Films with (010) faces: selection of a crystal with a given electron affinity

The aim is to identify which of 8 films with (010) faces has an electron affinity of 3.2 eV, within 0.1 eV. The electron affinity is calculated for one candidate at a time with PBEsol in VASP 6.6.1.

Earlier calculations provide the band gap for every candidate, as shown below.

```
candidate         crystal structure    film  band gap (eV)
CaSc2ZrO6(010)               P2_1/c   5.1 Å           3.43
Li2ZnGeO4(010)                 C2/m   7.3 Å           2.26
Cs2BrClO6(010)                   Cm   9.6 Å           4.27
GaInN2(010)                      Cm  10.1 Å           0.84
Sc2AlInN4(010)                   Cm   7.8 Å           0.50
LaYSc2O6(010)                    Cm   6.9 Å           2.78
Sc2Sb2Te5Se(010)                 Cm   6.0 Å           0.36
BaPCl(010)                       Cc   4.7 Å           1.16
```

Earlier results for films with (010) faces show that those with a larger band gap mostly have a smaller electron affinity. This is used to guide the choice of candidates.

The search begins with Sc2Sb2Te5Se(010), giving 4.6 eV. As the last result is too high, Li2ZnGeO4(010), with a larger band gap (2.26 eV), was calculated next and gave 3.6 eV. A linear estimate from the last two points places the target near a band gap of 3.02 eV. The closest remaining candidate is LaYSc2O6(010), at 2.78 eV, which yielded 1.7 eV. The search was ended without a match. On the basis of the results so far and the rule that guided the search, the wanted crystal is expected to have a band gap between 2.26 eV and 2.78 eV, but none of the untried candidates falls in that range. The closest result was obtained for Li2ZnGeO4(010), at 3.6 eV.